### Screening of crystals that contain nitrogen for mean nearest-neighbour distance

The aim is to find, among 9 crystals that contain nitrogen, one with a mean nearest-neighbour distance of 2.100 Å to within 0.020 Å. Candidates are calculated one after another using LDA in VASP. Each candidate's mean atomic mass, known beforehand, is given in the following table.

```
candidate	structure	mean atomic mass (u)
HfTaAlN3	P3m1	71.4
Hf3Si3N8	P-6	52.3
GaCu3N	Pm-3m	54.9
VMoN	Imma	53.6
GaB2PN2	P3m1	25.1
Ti2Ta2P3N	I4/mmm	70.6
HfMo3N4	P-6m2	65.3
Al2GaInN4	I-4	36.8
YGaBiN3	P3m1	68.3
```

For crystals that contain nitrogen, earlier results indicate that the mean nearest-neighbour distance is mostly larger where the mean atomic mass is higher. This trend guides the choice. The search starts with VMoN, whose mean nearest-neighbour distance is found to be 1.987 Å. Because the last result is too low, HfMo3N4 is chosen next for its higher mean atomic mass, 65.3 u. It yields 2.129 Å. A lower mean atomic mass is needed after this high result, and GaCu3N, at 54.9 u, is calculated next, giving 2.098 Å. The result matches the target of 2.100 Å within the tolerance, so this is the crystal that was looked for.